Screening films that contain phosphorus for a target ionisation energy

One by one, 9 films that contain phosphorus can be calculated with r2SCAN+D3(BJ) in the unnamed code. The question is which of them has an ionisation energy of 5.4 eV, within 0.1 eV.

Each candidate's mean nearest-neighbour distance has been calculated before. The values are as follows.

| candidate | crystal structure | film | mean nearest-neighbour distance (Å) |
|---|---|---|---|
| BeSnP2(110) | I-42d | 9.5 Å | 2.24 |
| Ga3Sb2P(010) | Imm2 | 18.7 Å | 2.45 |
| BaCdPF(100) | P4/nmm | 10.9 Å | 2.58 |
| Al2SbP(11-20) | R3m | 6.2 Å | 2.42 |
| Si6P2N4O3(010) | – | 8 Å, P at the surface | 1.70 |
| In5AsP3N(010) | Imm2 | 4.1 Å | 2.38 |
| Al2GaAsP2(010) | Imm2 | 3.9 Å | 2.30 |
| In6SbAs2P3(10-10) | P31m | 19.5 Å | 2.58 |
| Ca2PN3(001) | Cmce | 11.2 Å | 1.87 |

The search is guided by earlier results for films that contain phosphorus, in which a larger mean nearest-neighbour distance usually came with a lower ionisation energy.

1. We begin with Ga3Sb2P(010). Its ionisation energy comes out as 4.7 eV.
2. That is too low, so the next candidate should have a smaller mean nearest-neighbour distance: BeSnP2(110), at 2.24 Å. It gives 5.4 eV.

BeSnP2(110) meets the target with 5.4 eV, after two runs.